For NiS (NiAs type), the phonon-limited resistivity at 300 K depends on the pressure. We look for the setting that gives 32.14 μΩ cm, within 0.50 μΩ cm, using r2SCAN in the unnamed code. The available settings are limited to 0, 5, 10 and 15 GPa. Other settings cannot be computed.

The first run, at 0 GPa, gives 42.22 μΩ cm. The first setting tried was the outermost one available. The value it produced was too high. Only one direction is left open. The next run uses 10 GPa and returns 34.19 μΩ cm. The change helped, yet the target is still ahead. The next run, at 15 GPa, yields 32.06 μΩ cm. The result lies within the tolerance, so no further runs are needed. If we interpolate between the runs, 32.14 μΩ cm is reached exactly at roughly 14.81 GPa.